Using PBEsol in GPAW 26.7.0, we search for the share of Fe replaced by Al at which the lattice parameter a of FeCo (CsCl type) lies within 0.0010 Å of 2.8230 Å. In this exercise the calculations can be carried out only at the settings 0, 33.3, 66.7 and 100 %, so the answer must be chosen from among these values.

Starting at 100 %, we find 2.8299 Å. The first run sat at the very edge of the available settings, and its value came out too high. That leaves only one direction in which to move, so the next run uses 66.7 %. The result is 2.8234 Å. The result lies within the tolerance, and the search for 2.8230 Å is complete after two runs.